The question is simple: for which biaxial strain in the (110) plane does the volume per atom of BeO (P4_2/mnm) come to 7.5 Å³, within a margin of 0.1 Å³? Calculations with optPBE-vdW in VASP 6.6.1 supply the answer. Any answer has to come from a short list, since runs are available at 0, +1.5, +3 and +4.5 % and nowhere in between.

At 0 %, the starting point, the result is 7.3 Å³. So far the value is too low. Since stretching a crystal usually gives it more volume, the next setting to try is +1.5 %, which gives 7.5 Å³. That lies within the tolerance, and no further runs are needed.